### Finding the share of Sn replaced by Hf that gives Si2GeSn3N8 (Pm) its wanted density

Calculations with PBEsol in VASP 6.6.1 tell us at which share of Sn replaced by Hf the density of Si2GeSn3N8 (Pm) equals 6.3 g/cm³ within 0.1 g/cm³. Only the settings 0, 33.3, 66.7 and 100 % are available for a run, and the search stays within them.

A first run at 100 % returns 6.7 g/cm³. The search starts at the end of the available range, but the value there is too high. As a result, every remaining candidate lies on one side, and 66.7 % comes next. It yields 6.3 g/cm³. The search ends here, since the result matches 6.3 g/cm³ within the tolerance.